The question is which pressure gives Cs2InCuI6 (Fm-3m) a lattice parameter a of 11.619 Å, to within 0.030 Å, and it is answered by PBE calculations in VASP. Calculations are available only at 0, 1, 2 and 4 GPa, so the answer has to be chosen from among these settings.

A first calculation at 0 GPa yields 11.785 Å.

As the value we have is too high, we use the fact that pressure usually shortens the lattice parameters to decide where to go next. This points to 2 GPa, for which the calculation gives 11.469 Å.

Drawing a straight line through the last two results, we expect the target near 1.1 GPa. We therefore run at 1 GPa, the closest available setting, and obtain 11.610 Å.

This meets the target of 11.619 Å within the tolerance, which ends the search.